Screening of crystals of space group Fmm2 by Young's modulus

Sought: a crystal among 13 crystals of space group Fmm2 whose Young's modulus is 118 GPa, within 4 GPa. The Young's modulus is obtained with r2SCAN in the unnamed plane-wave code, for one candidate at a time. Listed below, for each candidate, is the volume per atom as obtained in earlier calculations.

\begin{tabular}{lr}
\hline
candidate & volume per atom (Å³) \\
\hline
Ga3InSb2As2 & 27.142 \\
Si9Ge2Sn & 22.769 \\
Si3Ge & 21.887 \\
ZnCd3Te2Se2 & 30.220 \\
Si3Sn & 24.722 \\
AlGaIn2As2P2 & 24.178 \\
K3PSe2S2 & 29.506 \\
ZnCu2PbSe2S2 & 22.240 \\
Al2Ga2AsP3 & 20.987 \\
Si9GeSn2 & 23.718 \\
Na3PSe2S2 & 22.984 \\
SiSn3 & 32.853 \\
Al2Ga2As3P & 22.192 \\
\hline
\end{tabular}

In the earlier results for crystals of space group Fmm2, the Young's modulus was mostly lower for crystals whose volume per atom is larger. This trend guided the order in which candidates were examined. The first candidate is Si3Ge, and its Young's modulus comes out as 124 GPa. Since the value is too high, a candidate with a larger volume per atom is chosen. Si9Ge2Sn (22.769 Å³) gives 116 GPa. The target of 118 GPa is matched within the tolerance by this crystal, and the search was closed after two runs.